# Target Young's modulus: a search among crystals that contain hafnium

Candidates: 8 crystals that contain hafnium. Wanted: a Young's modulus of 189 GPa, tolerance 4 GPa. The Young's modulus is computed candidate by candidate with rSCAN in VASP.

The following table gives the volume per atom of each candidate. All values come from earlier calculations.

```
candidate                  volume per atom (Å³)
HfPbO3 (cubic perovskite)                13.934
HfPtGe (half-Heusler)                    19.181
HfRu (CsCl type)                         16.731
HfNF (half-Heusler)                      11.133
HfN (rock salt)                          11.444
HfPt (CsCl type)                         18.099
HfSiC2 (P3m1)                            13.037
HfPtSi (half-Heusler)                    18.565
```

Known trend for crystals that contain hafnium: as volume per atom rises, Young's modulus mostly falls. The choice of candidates follows this. HfNF is calculated first. It gives 255 GPa. Too high. So the next pick has a larger volume per atom. HfSiC2, with 13.037 Å³, gives 186 GPa. This is the crystal the search was for. The search ends.